For Si5Ge2Sn (P3m1), the aim is a strain normal to the plane of -0.81 %, within 0.09 %, by adjusting the biaxial strain in the (0001) plane. Each run is calculated with GFN1-xTB in tblite. Calculations are available only at -1.6, -0.8, +0.8 and +1.6 %.

At -1.6 %, the first run yields 1.03 %. It is known that a crystal that is stretched in a plane usually gets thinner across it. As the current value is too high, the next run uses +0.8 % and gives -0.45 %. By a linear estimate from the last two runs, the target lies at about +1.38 %. The nearest setting, +1.6 %, yields -0.83 %. This is close enough to the target, and three runs suffice.

Each run described above appears in the table below, in the order carried out.

| strain (%) | normal strain (%) |
|---|---|
| -1.6 | 1.03 |
| 0.8 | -0.45 |
| 1.6 | -0.83 |